**The thickness of a film with (0001) faces at which Y2O3 (R-3c) reaches a target mean nearest-neighbour distance**

I looked for the thickness of a film with (0001) faces at which the mean nearest-neighbour distance of Y2O3 (R-3c) reaches 2.174 Å, within 0.002 Å, by calculating it with SevenNet-l3i5 in SevenNet. Only 7.6, 10.1, 12.7 and 15.2 Å can be used as settings.

A first run at 12.7 Å results in 2.201 Å. This is above the target, and a single run does not show which way to go, so I made a second run at 15.2 Å. It gives 2.209 Å. The last step went in the wrong direction, so I moved to the other side, to 10.1 Å. It gives 2.186 Å. The change was in the right direction but too small. Going further, to 7.6 Å, gives 2.175 Å. The value is within the tolerance, so the search was complete after four runs.